# Search for the thickness of a film with (11-20) faces at which LiAlO2 (R-3m) reaches a target electron affinity

For LiAlO2 (R-3m), the thickness of a film with (11-20) faces is varied until the electron affinity comes within 0.020 eV of 2.434 eV, with each setting calculated in GPAW 26.7.0 at the HSE06@PBE level. The geometries are those obtained from an earlier relaxation with PBE. Only the settings 4.2, 5.7, 7.1 and 8.5 Å are available for runs.

The first run is made at 8.5 Å and gives 2.006 eV. Because the first run was placed at the end of the available range and its value was too low, the search is restricted to the settings on one side. The next run uses 5.7 Å, and 2.134 eV is obtained.

To continue the change that moved the value toward the target, the next run is placed at 4.2 Å. The result is 2.438 eV. With this result inside the tolerance, the search is complete after three runs.

The runs are summarized in the following table in chronological order.

```
thickness (Å),electron affinity (eV)
8.5,2.006
5.7,2.134
4.2,2.438
```